We want the maximum zone-centre vibration frequency of HgTe (zinc blende) to be 142 cm⁻¹, within 1 cm⁻¹. The question is which share of Hg replaced by Cd gives this. Calculations with PET-OMAD-S in UPET 0.3.1 answer it. Calculations are available only at 0, 25, 50, 75 and 100 %.

At 75 %, the first calculation gives 147 cm⁻¹. We are too high, but one run cannot show the way. The next run is at 25 %. It gives 142 cm⁻¹. The result lies within the tolerance. We are done after two runs.